For GaInSbN (R3m), the question is which biaxial strain in the (10-10) plane brings the volume per atom to 22.305 Å³ within 0.020 Å³. Calculations with PBEsol in SIESTA were used to find out. Because the available runs cover just 0, +0.8, +1.6 and +2.4 %, the question can only be answered to the resolution of these settings.

The search began with a run at 0 %, giving 21.814 Å³.

It is known that stretching a crystal usually gives it more volume. As the result up to this point was too low, this pointed towards +1.6 %, which gave 22.133 Å³.

The last two runs, joined by a straight line, point to about +2.46 %. At +2.4 %, the closest setting to that, the value is 22.309 Å³.

This is close enough to 22.305 Å³ to meet the tolerance, and so the search ended.